One at a time, 15 crystals that contain ruthenium are calculated with vdW-DF-cx in SIESTA until one reaches a density of states near the Fermi level of 0.993 states/eV per atom, within 0.040 states/eV per atom. Structures come from a prior relaxation with PBE. The table lists the known mean atomic mass of each candidate.

```
candidate  structure  mean atomic mass (u)
Al2NiRu       P4/mmm                 53.43
IrRu2           C2/m                131.45
SrRu2PbO6      I-42m                 59.30
RuBiO3           R3c                 71.61
NiRu2      CdI2 type                 86.94
RuSnPb2O6       Pmm2                 73.02
Ba2VRuO6      P4/mmm                 52.27
KLaRu2O6      P4/mmm                 47.61
KLaRu2S6      P4/mmm                 57.25
Mn3Ru3Ge2       Amm2                 76.66
Co5NiRu           Cm                 64.92
La2VRuO6      P4/mmm                 52.58
K2RuMoO6      P4/mmm                 37.12
Sr2RuSnO6       I4/m                 49.10
PtRu2      CdI2 type                132.41
```

For crystals that contain ruthenium, earlier results show mean atomic mass and density of states near the Fermi level mostly rising together. A higher mean atomic mass therefore points to a higher density of states near the Fermi level. For SrRu2PbO6, the first candidate, the density of states near the Fermi level comes out as 0.611 states/eV per atom. Since the result lies below the target, Mn3Ru3Ge2 comes next, with a higher mean atomic mass of 76.66 u. Its value is 0.950 states/eV per atom. A higher mean atomic mass should raise the result, so NiRu2 (86.94 u) follows and gives 1.432 states/eV per atom. After three runs, the search stops without a result. The results and the search rule place the wanted mean atomic mass between 76.66 u and 86.94 u. None of the untried candidates lies in this interval. The nearest value came from Mn3Ru3Ge2: 0.950 states/eV per atom.